The task is to find a crystal among 10 crystals that contain manganese whose longitudinal speed of sound is 5.0 km/s. A deviation of 0.1 km/s is allowed. We calculate one candidate after another with MACE-MPA-0 in MACE. Earlier calculations give the volume per atom of every candidate. These values are listed below.

\begin{tabular}{lrr}
\hline
candidate & structure & volume per atom (Å³) \\
\hline
Mn3FeGe4 & R3 & 13.36 \\
MnFeCoNi2 & Pm & 11.43 \\
Mn2Fe3Ni4Pt & P4mm & 12.37 \\
VMnP2 & Pmn2\_1 & 12.66 \\
Ti2MnB6 & R-3m & 8.15 \\
MnHgS2 & Cm & 24.71 \\
Mn6PtIr & P-6m2 & 12.12 \\
MnZn5O6 & Cm & 12.70 \\
MnSnBi & Fmmm & 22.33 \\
MnWAsP & P3m1 & 14.21 \\
\hline
\end{tabular}

We know something about crystals that contain manganese from earlier results. When their volume per atom rises, their longitudinal speed of sound mostly falls. So a candidate with a larger volume per atom likely has a lower longitudinal speed of sound. The first calculation is for MnHgS2. It gives 3.4 km/s. We are below the target. Next is MnSnBi, with a smaller volume per atom of 22.33 Å³. Its result is 3.2 km/s. With MnSnBi, the result moved in the wrong direction. The rule of thumb failed here. Other factors besides the volume per atom must matter. The search goes on. We are below the target. Next is Mn3FeGe4, with a smaller volume per atom of 13.36 Å³. Its result is 5.1 km/s. The target of 5.0 km/s is met by Mn3FeGe4, with 5.1 km/s. In total we made three runs.